The question here is which of 12 crystals that contain oxygen has a density of 9.403 g/cm³, within 0.200 g/cm³. We calculate the density one candidate at a time, with CHGNet 0.3.0 in the chgnet package.

The following table gives the mean atomic mass of each candidate, known before the search starts.

```
candidate          structure  mean atomic mass (u)
TaO2F                 P4/mmm                    58
SrFeO3      cubic perovskite                    38
RuPbO3                I4/mcm                    71
SiGeO4              I4_1/amd                    27
BaNaTiBiO6             F-43m                    51
HfO2                fluorite                    70
TaNb2VO8                 P-1                    45
NbInO3                   R32                    51
Zr2HfSnO8               Amm2                    51
La3Al2FeO9            P4/mmm                    45
NaNbO3                   R-3                    33
ZrTiO4                  R-3m                    34
```

Among crystals that contain oxygen, a higher mean atomic mass has mostly gone with a higher density in earlier results, and the search uses this to choose candidates.

For TaNb2VO8, the first candidate, we get 6.213 g/cm³. Below target. Going to a higher mean atomic mass, we calculate RuPbO3 (71 u) and get 9.368 g/cm³. This is the crystal we were looking for, and the search ends here.